Tuning the volume per atom of Fe2MoB4 (Immm) by biaxial strain in the (001) plane

We look for the biaxial strain in the (001) plane at which the volume per atom of Fe2MoB4 (Immm) reaches 8.04 Å³, within 0.02 Å³, using PBEsol in VASP 6.6.1. The available settings are -2, -1, 0, +1 and +2 %, and runs are limited to these.

The first run, at +2 %, gives 8.33 Å³. It is known that stretching a crystal usually gives it more volume. As the current value is too high, the search moves to 0 % and obtains 8.10 Å³.

The step went the right way but not far enough, so we go on to −1 %. It gives 8.00 Å³. Closest to 8.04 Å³ is −1 %, with 8.00 Å³, but it still lies outside the tolerance, as does its neighbour in the pair −1 % and 0 %. The target lies between their results. Drawing a straight line between them, it would be met at about −0.6 %.